The task is to find the thickness of a film with (110) faces that brings the band gap of AlAs (zinc blende) to 1.14 eV. A deviation of up to 0.05 eV is accepted. We use WC in Quantum ESPRESSO 7.5. The crystal structures had been relaxed with r2SCAN before these calculations. We can compute results at 4, 8, 12 and 16.1 Å, and at no other setting.

We start at 12 Å. The result is 0.98 eV. This lies below the target. To learn which way to go, a second run follows at 4 Å. It yields 1.95 eV. The results at 4 Å and 12 Å lie on either side of the target. The next setting, 8 Å, lies between them. It gives 1.13 eV. This is within the tolerance, and the search ends.